Which of 15 crystals that contain hafnium has a band gap of 2.8 eV, to within 0.2 eV? Each candidate is calculated in turn with RPBE in GPAW. The crystal structures were relaxed beforehand with r2SCAN.

The mean atomic mass of each candidate is already known and is listed below.

| candidate | structure | mean atomic mass (u) |
|---|---|---|
| Hf2SiSnO8 | Imm2 | 53 |
| ZrHf6N7 | C2/m | 90 |
| HfAl2PbO6 | R32 | 54 |
| Hf2SiSnO8 | Cmm2 | 53 |
| HfTiTa2N4 | P2/m | 81 |
| HfTaC2 | C2/m | 96 |
| KLaHf2O6 | Amm2 | 63 |
| HfTi2NbSi4 | Pmmm | 60 |
| Sr2HfPbO6 | Fm-3m | 66 |
| Hf2TiSiO8 | I-4m2 | 47 |
| HfTiTaNbN4 | P2/m | 70 |
| Ba2HfTiO6 | P4/mmm | 60 |
| Ba2HfPbO6 | P4/mmm | 76 |
| BaHf2SnO6 | Pmm2 | 71 |
| ZrHf2SiO8 | I-4m2 | 50 |

Among crystals that contain hafnium, a higher mean atomic mass has mostly gone with a smaller band gap in earlier results. The search uses this to pick the next candidate.

The first calculation, for ZrHf2SiO8, gives a band gap of 4.3 eV. As the result is too high, the search moves to a higher mean atomic mass, choosing Sr2HfPbO6 (66 u). This gives 2.8 eV. The search is complete after two runs, as this is the crystal sought.